Finding a wanted band gap among crystals of three elements

Target: a band gap of 8.0 eV, within 0.3 eV, among 12 crystals of three elements. Candidates are computed in turn with mBJ in VASP. The geometries used here were relaxed with PBEsol beforehand.

Known mean atomic mass of the candidates:

| candidate | structure | mean atomic mass (u) |
|---|---|---|
| AlIn3Sb4 | P3m1 | 107 |
| Cs2PtS2 | Immm | 105 |
| In3As2N | Imm2 | 85 |
| Pb4Te3S | Pm-3m | 155 |
| Cd2TeSe | R3m | 108 |
| GaInSb2 | R3m | 107 |
| MgSiO3 | R-3 | 20 |
| RbLiF2 | C2/c | 33 |
| Zr3Si3N8 | R3 | 34 |
| Pb5TeS4 | I4/m | 129 |
| Si2SnC3 | I-4m2 | 35 |
| InAsO4 | I4_1/a | 42 |

The choice is guided by earlier results for crystals of three elements: a higher mean atomic mass has mostly come with a smaller band gap. Si2SnC3 comes first. Its band gap is 1.9 eV. Since the result falls short of the target, the next candidate is chosen with a lower mean atomic mass. This is MgSiO3, with a mean atomic mass of 20 u, and its calculation yields 8.0 eV. With 8.0 eV, MgSiO3 meets the target of 8.0 eV after two runs.